Here 10 crystals that contain cadmium are checked one at a time for a minimum direct gap of 6.5 eV, to within 0.2 eV, using HSE06 in VASP. We have the formation energy for all candidates from earlier calculations. They are listed here.

```json
[
  {"candidate": "KCdF3", "structure": "cubic perovskite", "formation energy (eV/atom)": -2.5405},
  {"candidate": "LiInCd2Se4", "structure": "I-42m", "formation energy (eV/atom)": -0.8863},
  {"candidate": "RbCdF3", "structure": "cubic perovskite", "formation energy (eV/atom)": -2.5610},
  {"candidate": "Cd2HgC3N6", "structure": "C2/m", "formation energy (eV/atom)": 0.2095},
  {"candidate": "CdCu2SnSe4", "structure": "I-4", "formation energy (eV/atom)": -0.4983},
  {"candidate": "Cd4HgTe4Se", "structure": "R3m", "formation energy (eV/atom)": -0.5457},
  {"candidate": "NaCdF3", "structure": "cubic perovskite", "formation energy (eV/atom)": -2.3619},
  {"candidate": "CsCdF3", "structure": "cubic perovskite", "formation energy (eV/atom)": -2.5688},
  {"candidate": "MgCd2S3", "structure": "Immm", "formation energy (eV/atom)": -0.9094},
  {"candidate": "AlCd2AgSe4", "structure": "I-42m", "formation energy (eV/atom)": -0.7684}
]
```

The choice is guided by earlier results for crystals that contain cadmium. There, crystals with a higher formation energy mostly had a smaller minimum direct gap.

We start with Cd2HgC3N6 and get 2.7 eV. The last result sits below the target. Next comes LiInCd2Se4, with its lower formation energy of −0.8863 eV/atom, and it gives 2.1 eV. The result for LiInCd2Se4 moved away from the target, against the rule of thumb. So the formation energy is not all that counts. Since the result is too low, we turn to CsCdF3, which has a lower formation energy (−2.5688 eV/atom). It gives 6.5 eV. That fits the target of 6.5 eV. The crystal is found after three runs.